This search determines the strain along [001] under uniaxial stress that brings the band gap of SnS2 (Fd-3m) to 2.09 eV, within 0.01 eV. Calculations use HSE06 and are performed in the unnamed code. Runs are available only at the following settings: -3.6, -2.4, -1.2 and 0 %.

At 0 %, the calculated value is 2.15 eV. Run 1 was made at an extreme setting, and its result was too high. The search therefore continues on one side only, with -2.4 %. Result: 2.02 eV. A straight line through the two most recent results crosses the target at approximately -1.1 %. Calculated at -1.2 %: 2.08 eV. The tolerance is met. No further runs are made.

All runs described above are listed below in order of execution.

| strain (%) | band gap (eV) |
|---|---|
| 0 | 2.15 |
| -2.4 | 2.02 |
| -1.2 | 2.08 |